We want the pressure that brings the change in volume per atom of Al2Sn (Immm) to -4.64 %. A deviation of up to 0.20 % is accepted. The runs use PBE, in VASP. The available settings are 1, 2, 3 and 4 GPa. No others can be run.

Run one, at 2 GPa, returns -3.29 %.

That is too high. A second point is needed to see the trend. At 3 GPa the value is -4.76 %.

The target is met, so the search finishes.

Between the runs, interpolation gives about 2.92 GPa for exactly -4.64 %.